## A target effective hole mass among crystals of space group C2

Target: an effective hole mass of 0.45 mₑ, give or take 0.10 mₑ. Candidates: 10 crystals of space group C2. Method: PBE in SIESTA 5.4.2, one crystal per run. Here is the band gap of each candidate, known from earlier calculations:

| candidate | band gap (eV) |
|---|---|
| Cu4SiCS6 | 0.78 |
| LuInSi2O7 | 3.28 |
| Ca2WMoO8 | 3.15 |
| TiSi2O6 | 4.26 |
| ZnCu4HgSi2Se8 | 0.31 |
| Al2GaIn2P5 | 1.69 |
| Sc4Se2SO3 | 0.83 |
| Si3SnO8 | 3.04 |
| Sc4SeS2O3 | 1.09 |
| Li4SiCS6 | 1.18 |

Among crystals of space group C2, a larger band gap has mostly gone with a larger effective hole mass in earlier results, so the search uses that.

Sc4SeS2O3 first. Its effective hole mass is 0.71 mₑ. Since that is too high, we pick a crystal with a smaller band gap, namely Cu4SiCS6 at 0.78 eV. It gives 0.68 mₑ. Too high. So next a crystal with a smaller band gap: ZnCu4HgSi2Se8, whose band gap is 0.31 eV. It gives 0.17 mₑ. So this is where the search stops. Going by the results so far and the rule we used to pick candidates, the crystal we want should have a band gap between 0.31 eV and 0.78 eV. None of the untried candidates falls in that range. The closest we got was Cu4SiCS6's, at 0.68 mₑ.